# Following the in-plane stress of Li2VSe2 (Fmm2) as the biaxial strain in the (001) plane changes, up to the target value

Using PET-OMat-S in UPET 0.3.1, we look for the biaxial strain in the (001) plane that brings the in-plane stress of Li2VSe2 (Fmm2) to 0.56 GPa, within 0.10 GPa. We're limited here, because the only settings available for a run are -2, -1, +1 and +2 %.

The first run is at +2 %, and it comes out at 1.19 GPa.

The value so far is too high, and since more stretching needs more tensile stress, the next setting to try is +1 %, which gives 0.60 GPa. That meets the target. At +1 % we have 0.60 GPa, and it took two runs to get there.